Screening films that contain cadmium for a given surface energy

Using PET-MAD-S 1.6+D3(BJ) in UPET, we calculate the surface energy of 14 films that contain cadmium one by one until a value of 1.126 J/m², within 0.020 J/m², is found. The mean nearest-neighbour distance of each candidate is known from earlier calculations and is listed below.

```
candidate	crystal structure	film	mean nearest-neighbour distance (Å)
CdHg4Te5(11-20)	R3m	6.9 Å	2.7864
MgCd2O3(11-20)	P3m1	8.7 Å	2.0308
ZnCd2SeS2(11-20)	P3m1	8.3 Å	2.4001
Zn3Cd2S5(11-20)	R3m	3.9 Å	2.2887
Cd2PCl(11-20)	P3m1	6.4 Å	2.4865
CdSnAs2(110)	I-42d	6.5 Å	2.5902
CdS(110)	zinc blende	12.6 Å	2.4874
Cd2HgTe2Se(010)	Imm2	4.6 Å	2.6870
Zn2Cd3Se2S3(11-20)	R3m	6.1 Å	2.3961
Mg2CdO3(100)	C2/m	6.6 Å	2.1144
Cd2HgTe2S(010)	Imm2	6.7 Å	2.6539
ZnCdSb3I(010)	Cc	5.0 Å	2.7088
Cd3TeSeS(11-20)	P3m1	4.4 Å	2.5518
ZnCdSeS(010)	Pmc2_1	21.1 Å	2.4098
```

The choice of candidates follows a trend from earlier results for films that contain cadmium: a larger mean nearest-neighbour distance mostly comes with a lower surface energy.

For Cd2HgTe2S(010), the first candidate, the surface energy comes out as 0.394 J/m². Since the result falls short of the target, the next candidate has a smaller mean nearest-neighbour distance. This is MgCd2O3(11-20) (2.0308 Å), which gives 1.137 J/m². With a result matching 1.126 J/m², this crystal is the one sought, identified after two runs.